## Finding a crystal with a given electronic permittivity among crystals of space group R-3m

The aim is to find which of 8 crystals of space group R-3m has an electronic permittivity of 4.213, within 0.100. The electronic permittivity is calculated with PBEsol in VASP 6.6.1, one candidate at a time.

Earlier calculations provide the minimum direct gap for every candidate. These values are collected in the following table.

| candidate | minimum direct gap (eV) |
|---|---|
| KInS2 | 2.13 |
| Al3NO3 | 4.11 |
| Tl2BrCl | 1.94 |
| Ba2CuIO2 | 2.15 |
| YTlSe2 | 1.74 |
| KLuTe2 | 2.13 |
| Li4NCl | 1.92 |
| Mg3ZnO4 | 3.28 |

Earlier results for crystals of space group R-3m show that those with a larger minimum direct gap mostly have a lower electronic permittivity. This trend guides the choice of the next candidate. The first candidate is Al3NO3, and its electronic permittivity comes out as 3.642. As the result falls short of the target, we turn to a crystal with a smaller minimum direct gap, namely Mg3ZnO4 (3.28 eV), which yields 3.574. Against the rule of thumb, Mg3ZnO4 gave a value further from the target. The minimum direct gap alone does not decide the outcome, and the search goes on. Since the last result is too low, Ba2CuIO2 is chosen next for its smaller minimum direct gap of 2.15 eV. The calculation gives 4.210. After three runs, the target is reached: Ba2CuIO2 gives 4.210, close enough to 4.213.